**Screening crystals of three elements for a wanted effective hole mass**

Goal: an effective hole mass of 0.284 mₑ ± 0.020 mₑ among 8 crystals of three elements. Candidates are calculated one by one (r2SCAN+D3(BJ), the unnamed code). Each structure was first relaxed with PBE+D3(BJ).

Band gap for each candidate, from earlier calculations:

```
candidate  structure  band gap (eV)
GaIn3Se4        P3m1          0.672
Sc2H3Br3         R32          2.241
Ga3Te2Se          Cm          1.100
BiSbS3          C2/m          0.439
In2TeSe          R3m          0.421
Sc2I3Br3          R3          2.388
Hf5Se3S7        P3m1          0.381
Sn5Se3S7        P3m1          0.728
```

In earlier results for crystals of three elements, band gaps and effective hole masses mostly rise together, a larger band gap going with a larger effective hole mass. This guides the choice.

Ga3Te2Se comes first and yields 0.371 mₑ. To come down, the search turns to a smaller band gap: Sn5Se3S7 (band gap 0.728 eV) yields 0.588 mₑ. Sn5Se3S7 contradicts the rule of thumb, moving away from the target. The band gap is not all that counts, and the search goes on. To come down, the search turns to a smaller band gap: Hf5Se3S7 (band gap 0.381 eV) yields 0.276 mₑ. This crystal is therefore the answer, found after three runs.